**A worked example: setting the electron affinity of Hf3SeS5 (single layer) through the share of Hf replaced by Zr**

Our question concerns Hf3SeS5 (single layer): for which share of Hf replaced by Zr is its electron affinity equal to 5.230 eV, within a tolerance of 0.008 eV? We answer it by calculation, using GPAW 26.7.0 with PBEsol. The calculations can be carried out only at the following settings: 0, 33.3, 66.7 and 100 %.

At 66.7 %, the calculated value is 5.283 eV. Because the value is too high and one run gives no sense of direction, we make a second run, at 100 %. This gives 5.322 eV. A straight line through the last two results reaches the target at about 21 %. The nearest available setting is 33.3 %, which gives 5.234 eV. With this result the target is met within the tolerance. In total the search required three runs.